# Picking from crystals of 5 elements the crystal closest to a target band gap

Target: a band gap of 1.656 eV, give or take 0.200 eV. Candidates: 12 crystals of 5 elements. Method: r2SCAN in VASP, one crystal per run.

From earlier calculations, the formation energy of each candidate is already known:

```
candidate               formation energy (eV/atom)
CsKPbH6O6 (R3)                             −1.2610
Zn6Cd6TeSe2S9 (P31m)                       −0.8101
CuAgHgSnSe4 (Aem2)                         −0.2485
Mg2CdHgSeS3 (Amm2)                         −1.0368
Ba4Y2ScAlSe10 (Cm)                         −2.1209
BaMgZrHfO6 (I-4)                           −3.4103
Cs2NaLaBr4Cl2 (I4/mmm)                     −2.3161
Cs3KP2O6F2 (Pmn2_1)                        −2.6364
NaLiTaNbO6 (R3)                            −2.8739
Cs2AgAuBr5Cl (Fmm2)                        −1.2158
Ag2HgSiTe3O (Cm)                           −0.3917
Sr2Ti2P2OF2 (I4/mmm)                       −2.6577
```

In earlier results for crystals of 5 elements, formation energy and band gap mostly move in opposite directions: a higher formation energy, a smaller band gap. That tells us where to look. Starting with BaMgZrHfO6, we get a band gap of 4.463 eV. The result is above the target, so we move to a higher formation energy. Ba4Y2ScAlSe10 has −2.1209 eV/atom and gives 1.944 eV. Too high. So next a crystal with a higher formation energy: CsKPbH6O6, whose formation energy is −1.2610 eV/atom. It gives 2.658 eV. That is further off, although the formation energy of CsKPbH6O6 pointed the other way. So the formation energy is only a guide. The search continues. Since that is too high, we pick a crystal with a higher formation energy, namely Ag2HgSiTe3O at −0.3917 eV/atom. It gives 0.538 eV. Linear estimate from the last two results: a formation energy of about −0.8501 eV/atom. The closest remaining candidate is Zn6Cd6TeSe2S9 (−0.8101 eV/atom). Result: 1.478 eV. This is the crystal that was sought, with a value matching 1.656 eV.